### Candidates for a given density among crystals of space group P-43m

The question addressed is which of 12 crystals of space group P-43m has a density of 4.57 g/cm³, within 0.20 g/cm³. The density is calculated one candidate at a time with PBEsol in GPAW. The following table gives the mean atomic mass, already known, for each candidate.

| candidate | mean atomic mass (u) |
|---|---|
| Mg3Ag2Te4 | 88.8 |
| Li3NbTe4 | 78.0 |
| K5Na3S4 | 32.7 |
| Li8Al3GaRh4 | 38.6 |
| Cu4BrCl3 | 55.1 |
| Si4GeSn3 | 67.6 |
| SiSn7 | 107.4 |
| Ge4Sn3C | 82.3 |
| Al4AsP3 | 34.5 |
| MgHg3Te4 | 142.1 |
| Nb2Cd3Sb4 | 112.2 |
| Ta3SiGe4 | 107.7 |

Earlier results for crystals of space group P-43m show that those with a higher mean atomic mass mostly have a higher density. This trend is used to guide the choice of candidates. A first calculation was made for K5Na3S4, giving 1.86 g/cm³. Since the result was too low, Mg3Ag2Te4 was chosen next for its higher mean atomic mass of 88.8 u. A value of 4.90 g/cm³ was obtained. The linear estimate based on the last two results is a mean atomic mass of about 82.7 u. Since Ge4Sn3C, with 82.3 u, comes nearest among the remaining candidates, it was chosen, and 5.79 g/cm³ was found. The result for Ge4Sn3C moved away from the target, against the rule of thumb, so the mean atomic mass is evidently not all that counts. The search was continued. Since the result was too high, Cu4BrCl3 was chosen next for its lower mean atomic mass of 55.1 u. A value of 4.68 g/cm³ was obtained. This crystal is therefore taken to be the one sought, and the search is concluded after four runs.